This section determines, by PBEsol calculations in VASP, the biaxial strain in the (001) plane that brings the effective electron mass of LaTiNO2 (I2_12_12_1) to 0.944 mₑ with a tolerance of 0.004 mₑ. It should be borne in mind that the workflow permits runs at 0, +1, +2 and +3 % alone.

The search begins at 0 %, where the value is 1.120 mₑ.
The first run was made at one end of the range of settings, and its value came out too high. Only settings on one side of it therefore remain, so +1 % was run next, giving 0.985 mₑ.
The step helped but fell short, and so +3 %, beyond it, is tried next. It gives 0.934 mₑ.
The target therefore lies between the results at +1 % and +3 %, so the next run is at +2 %, between the two. It gives 0.944 mₑ.
That lies within tolerance of the target of 0.944 mₑ, and the search stops after four runs.